## Locating the wanted shear modulus among crystals that contain zinc

Goal: a shear modulus of 55 GPa, within 3 GPa, among 15 crystals that contain zinc. One candidate per run, calculated with MACE-MPA-0+D3(BJ) in MACE. The following formation energies come from earlier calculations on the candidates.

| candidate | structure | formation energy (eV/atom) |
|---|---|---|
| Zn3In3As2PTe3 | Cm | -0.2871 |
| HfZnO3 | R3c | -2.8427 |
| ZnSO4 | F-43m | -1.5347 |
| ZnAlGaO4 | Imma | -2.4095 |
| Mg3ZnSi2Sn2O12 | R3 | -2.4705 |
| Mg2Zn4GaIn3O12 | Pm | -1.8395 |
| ZnSnTe2 | R3m | -0.2144 |
| ZnIn4CdO8 | F-43m | -1.6856 |
| ZnAl4As4Se | R3m | -0.4715 |
| ZnCdSiO4 | Pmma | -1.8890 |
| MgZnCd2Te4 | Cm | -0.4608 |
| ZnCdHg2Te4 | Pmm2 | -0.2254 |
| Zn3CdO4 | R3m | -1.4342 |
| MgZnH4O4 | P2/m | -1.6344 |
| Zn3H4O5 | P-3m1 | -1.3280 |

Among crystals that contain zinc, earlier results show that a higher formation energy mostly goes with a lower shear modulus. This guides the choice of candidates. First, HfZnO3 is calculated. Its shear modulus is 79 GPa. Too high. A candidate with a higher formation energy is next, ZnCdSiO4 (-1.8890 eV/atom), which gives 56 GPa. The crystal therefore meets the target 55 GPa, which completes the search.